Films with (010) faces: screening for a target band gap

Which of 11 films with (010) faces has a band gap of 1.826 eV, within 0.100 eV? We calculate the band gap one candidate at a time with r2SCAN in VASP. The table shows the mean nearest-neighbour distance of every candidate, taken from earlier calculations.

```
candidate      crystal structure    film  mean nearest-neighbour distance (Å)
SiGeN2O(010)                  Cc   5.6 Å                               1.6673
Ag2PdO2(010)                Immm   6.7 Å                               2.1353
ScAlN2(010)                   Cm   5.1 Å                               1.8838
NiRuSiGe(010)             Pmn2_1  11.0 Å                               2.3541
Cd3Se2S(010)              Cmc2_1   3.7 Å                               2.5099
AgAu3Pd2(010)               C2/m  12.8 Å                               2.8004
TaW(010)                    Cmme   6.9 Å                               2.7385
GeSnO4(010)                 Cmmm   6.6 Å                               1.9186
SnSiO4(010)             P2_12_12   7.4 Å                               1.7428
YScInN3(010)                Imm2   4.7 Å                               2.2530
HfSiO4(010)                 Cmmm  13.1 Å                               1.8380
```

Earlier results for films with (010) faces show that those with a larger mean nearest-neighbour distance mostly have a smaller band gap, and this guides the choice.

Our first calculation, for SiGeN2O(010), yields a band gap of 2.513 eV. To bring the value down, we take GeSnO4(010), a crystal with a larger mean nearest-neighbour distance of 1.9186 Å. The result is 1.915 eV. With this result the crystal matches 1.826 eV, and the search stops after two runs.